### Looking through films with (10-10) faces for a suitable surface energy

This part looks for a crystal among 9 films with (10-10) faces whose surface energy is 2.5 J/m², with a tolerance of 0.1 J/m². Candidates are calculated one after the other with LDA, using VASP. For each candidate, the mean nearest-neighbour distance has been calculated before, and the values are given in the table below.

```
candidate        crystal structure    film  mean nearest-neighbour distance (Å)
CuPtSn2(10-10)               P-3m1   3.5 Å                                 2.58
Al5W(10-10)                 P6_322  12.6 Å                                 2.66
YSc2N3(10-10)                P-3m1   8.4 Å                                 2.08
AlN(10-10)                wurtzite  21.4 Å                                 1.85
InN(10-10)                wurtzite   6.1 Å                                 2.05
SmTe(10-10)              NiAs type   7.6 Å                                 3.11
PdSb(10-10)              NiAs type  14.1 Å                                 2.68
NiPt(10-10)                   R-3m   4.6 Å                                 2.44
HfTi2CN2(10-10)              P-3m1  10.6 Å                                 2.04
```

Earlier results for films with (10-10) faces show that those with a larger mean nearest-neighbour distance mostly have a lower value of the surface energy. This was used to guide the choice of candidates.

The first candidate is PdSb(10-10), and its surface energy comes out as 0.9 J/m². The value is too low. The next choice is therefore InN(10-10), which has a smaller mean nearest-neighbour distance of 2.05 Å, and its result is 1.4 J/m². This is too low, so the next candidate has a smaller mean nearest-neighbour distance: AlN(10-10), with 1.85 Å. It gives 2.5 J/m². This result is close enough to the target of 2.5 J/m², so the search ends with this crystal after three runs.